So for SnBiSbTe4 (single layer), we're looking for the strain along the line at right angles to a shortest lattice vector under uniaxial stress where the electron affinity comes out at 4.81 eV, within 0.02 eV. The runs are LDA, done in CP2K 2026.2. Before these runs, the structures had already been relaxed, using PBE. Runs are possible at 0, +1, +2 and +3 %. That's the full list.

At 0 %, the result is 4.64 eV. That's our starting point. Too low at the extreme setting. So we can drop that end and look only the other way. +1 % is next. The result is 4.70 eV.

A linear estimate from the last two runs says about +2.8 %. Closest available is +3 %. It gives 4.84 eV. We know it's between +1 % and +3 %. Try +2 %. That gives 4.76 eV. No setting hits the target. 4.81 eV falls between the results of +2 % and +3 %, which are neighbours. Both miss the tolerance. +3 % comes closest, at 4.84 eV. Drawing a line between them, we would hit the target near +2.6 %.